### Finding the biaxial strain in the (11-20) plane that gives NaS (P6_3/mmc) the right mean nearest-neighbour distance

The question is which biaxial strain in the (11-20) plane gives NaS (P6_3/mmc) a mean nearest-neighbour distance of 2.4842 Å, within a tolerance of 0.0020 Å. Each step is a calculation with PBEsol, carried out in VASP 6.6.1. Runs are available at -3, -1.5, 0, +1.5 and +3 % and at no other settings.

The first run, at 0 %, gives 2.5126 Å. It is known that stretching a crystal usually moves its atoms apart. Since the value found so far is too high, the search shifts accordingly to −1.5 %, where the result is 2.4979 Å. A linear estimate from the last two runs points to roughly −2.9 %, so the next run uses the nearest available setting, −3 %, and yields 2.4848 Å. This settles the question: at −3 % the value comes to 2.4848 Å, within range of 2.4842 Å, and it took three runs to get there.